The search covers 11 films with (110) faces that contain zinc. Work function is calculated successively with PBE in Quantum ESPRESSO until a value within 0.060 eV of 3.159 eV is found. Earlier calculations give the following mean nearest-neighbour distance for each candidate.

```
candidate,crystal structure,film,mean nearest-neighbour distance (Å)
Mn2ZnAl(110),P4/mmm,3.9 Å,2.6094
Ti2ZnPt(110),P4mm,6.8 Å,2.6353
Zn2NiCu(110),P4/mmm,5.8 Å,2.4917
BaHfZn2(110),P4/mmm,5.0 Å,2.8831
Mn3Zn2Al(110),P4/mmm,7.8 Å,2.6111
SrHfZn2(110),P4/mmm,7.4 Å,2.9259
ZnNi(110),P4/mmm,7.7 Å,2.4870
ZnO(110),rock salt,4.6 Å,2.1117
ZnCu(110),CsCl type,10.5 Å,2.5473
Li3Zn2Al5(110),–,"11 Å, Zn at the surface",2.7247
Ti2ZnPd(110),P4mm,6.8 Å,2.6357
```

For films with (110) faces that contain zinc, earlier results indicate that the work function is mostly smaller where the mean nearest-neighbour distance is larger. Candidates are selected accordingly.

The first candidate is Ti2ZnPd(110). Its work function is 4.372 eV.

Above target. A candidate with a larger mean nearest-neighbour distance is taken: SrHfZn2(110), mean nearest-neighbour distance = 2.9259 Å, giving 3.161 eV.

Search complete: this crystal meets 3.159 eV.